The target is a maximum atomic spin moment of 2.884 μB for Fe2Ni5Ir (I4/mmm), within 0.006 μB, and the setting to find is the pressure. The runs used PBE in Quantum ESPRESSO 7.5. The available settings for runs are 0, 4, 8 and 16 GPa, and no others.

Starting at 0 GPa gives 2.949 μB. With the first run at the limit of the range giving a value that was too high, every remaining setting lies on one side of it. Next in line was 8 GPa, which gave 2.886 μB. This lies within the tolerance of the target, which ends the search.